Search over biaxial strain in the (0001) plane for a target band gap of Mg2Zn3Hg3S8 (P3m1)

Which biaxial strain in the (0001) plane gives Mg2Zn3Hg3S8 (P3m1) a band gap of 1.19 eV within 0.01 eV? Calculations with HSE06@PBE in GPAW answer this. The calculations start from structures that had already been relaxed with PBE. The accessible settings are limited to -2, -1, 0, +1 and +2 %.

The first run, at 0 %, gives 1.28 eV. This is too high, and one run does not show which way to go. A second run at +2 % gives 1.31 eV. The step went the wrong way, so we try the other side, at -1 %, and obtain 1.24 eV. A straight line through the last two results puts the target near -3.1 %. We run the nearest available setting, -2 %, and get 1.19 eV. That matches the target of 1.19 eV within the tolerance, and the search stops here.